### Band gap of crystals of space group P-4 and selection of a candidate

Among 12 crystals of space group P-4, a crystal with a band gap of 2.4 eV ± 0.2 eV is sought. Candidates are calculated one after another using VASP at the PBE level. The mean nearest-neighbour distance of each candidate is known from earlier calculations and is listed below.

| candidate | mean nearest-neighbour distance (Å) |
|---|---|
| Al5Ga3N8 | 1.916 |
| In2CuAgSe2S2 | 2.457 |
| Pt8PI | 2.438 |
| Si3GeO8 | 1.642 |
| NaLiI6O16 | 1.892 |
| Na6SbPS8 | 2.480 |
| InTlCu2Se2S2 | 2.423 |
| AlGa3As4N8 | 1.928 |
| Pd8SbI | 2.609 |
| HfSi3O8 | 1.654 |
| TiSi3O8 | 1.644 |
| Pd8PI | 2.409 |

Earlier results for crystals of space group P-4 show that those with a larger mean nearest-neighbour distance mostly have a smaller band gap. This is used to guide the choice of candidates.

Starting with InTlCu2Se2S2, a value of 0.0 eV was obtained. As the last result is too low, AlGa3As4N8, with a smaller mean nearest-neighbour distance (1.928 Å), was calculated next and gave 0.0 eV. Being below the target, the result points to a smaller mean nearest-neighbour distance. For Si3GeO8 (mean nearest-neighbour distance 1.642 Å), the calculation gave 5.0 eV. A linear estimate from the last two points places the target near a mean nearest-neighbour distance of 1.791 Å. The closest remaining candidate is NaLiI6O16, at 1.892 Å, which yielded 3.1 eV. Joining the last two results by a straight line, the target corresponds to a mean nearest-neighbour distance of approximately 1.984 Å. The calculation for Al5Ga3N8, the nearest remaining candidate at 1.916 Å, gave 3.0 eV. The search was ended without a match. On the basis of the results so far and the rule that guided the search, the wanted crystal is expected to have a mean nearest-neighbour distance between 1.916 Å and 1.928 Å, but none of the untried candidates falls in that range. The closest result was obtained for Al5Ga3N8, at 3.0 eV.